The task is to find, among 14 chlorine vacancies, a crystal whose defect formation energy is 1.5 eV. A deviation of 0.1 eV is allowed. The calculations use SevenNet-l3i5 in SevenNet, one crystal after another.

Each candidate's maximum shift of a host atom is known from earlier calculations and is shown in the table.

| candidate | crystal structure | defect | max. shift of a host atom (Å) |
|---|---|---|---|
| CsMgCl3 | P6_3/mmc | Cl vacancy, cell of 29 atoms | 0.272 |
| K2NaCl3 | P-3m1 | Cl vacancy (next to 3 K and 3 Na), −1.2% biaxial strain in the (0001) plane, cell of 23 atoms | 0.203 |
| Na3I2Cl | P-3m1 | Cl vacancy, cell of 23 atoms | 0.235 |
| YH2Cl | P6/mmm | Cl vacancy, cell of 31 atoms | 0.112 |
| LaTeCl | Pnma | Cl vacancy, cell of 23 atoms | 0.266 |
| CsK3Cl4 | Pm-3m | Cl vacancy (next to 6 K), cell of 31 atoms | 0.169 |
| LiCl | Immm | Cl vacancy, +1.6% biaxial strain in the (110) plane, cell of 31 atoms | 0.159 |
| Cs4TiGeCl12 | R-3m | Cl vacancy (next to 1 Ti), cell of 35 atoms | 0.339 |
| TlCl | rock salt | Cl vacancy, cell of 31 atoms | 0.121 |
| Cs2Tl2Cl3F3 | R3m | Cl vacancy, cell of 29 atoms | 0.892 |
| AlCl3 | R-3c | Cl vacancy, cell of 31 atoms | 0.276 |
| Li6BrCl5 | P2/m | Cl vacancy (site 2 of 3), cell of 23 atoms | 0.172 |
| BaClF | P4/nmm | Cl vacancy, cell of 23 atoms | 0.060 |
| Na6BrCl5 | C2/m | Cl vacancy (site 1 of 3), cell of 35 atoms | 0.224 |

Earlier results for chlorine vacancies show that those with a larger maximum shift of a host atom mostly have a lower defect formation energy. We use this to choose the next candidate.

For the Cl vacancy in TlCl, the first candidate, we get 2.2 eV. The value is above the target. The next candidate should have a larger maximum shift of a host atom. We take the Cl vacancy in Cs4TiGeCl12, whose maximum shift of a host atom is 0.339 Å. The result is 1.5 eV. This is the crystal sought. We found it after two runs.